Candidates are 11 crystals of space group R3m that contain nitrogen. Want density at 11.49 g/cm³, within 0.20 g/cm³. PBE in VASP, one at a time.

Candidates and their mean atomic mass, known in advance:

| candidate | mean atomic mass (u) |
|---|---|
| InBPN | 43 |
| In2SbN | 91 |
| HfTi3TaN5 | 57 |
| ScGaN2 | 36 |
| ScBN2 | 21 |
| AlAsPN | 37 |
| ScInN2 | 47 |
| AlGa4N5 | 38 |
| ZrHf4C4N | 87 |
| Hf2Ti2C3N | 63 |
| ScAlN2 | 25 |

Earlier results on crystals of space group R3m that contain nitrogen: mean atomic mass and density mostly rise together. A higher mean atomic mass usually means a higher density. This guides which candidate to try.

Started with AlGa4N5. Got 5.41 g/cm³. Under target, so higher mean atomic mass next. Candidate ZrHf4C4N, mean atomic mass 87 u. Result: 11.53 g/cm³. This is the one. We stop here.